**TiCl2F2 (Cmmm): setting the volume per atom by adjusting the share of Cl replaced by Br**

To find the share of Cl replaced by Br at which TiCl2F2 (Cmmm) has a volume per atom of 24.175 Å³ (within 0.080 Å³), I did a series of r2SCAN+D3(BJ)-ATM runs with the unnamed plane-wave code. I should mention that I'm limited to 0, 33.3, 66.7, 83.3 and 100 %, and runs at any other setting aren't possible.

At 0 %, the starting point, the result was 22.714 Å³. The opening run took the setting at one limit of the range and fell short. Every remaining candidate therefore lay on one side, and 66.7 % came next, giving 23.852 Å³. Fitting a straight line to the last two runs points to about 86 %. The run at 83.3 %, as close to that as the settings allow, gave 24.125 Å³. So 83.3 % does the job, giving 24.125 Å³ against the target of 24.175 Å³, and it took three runs.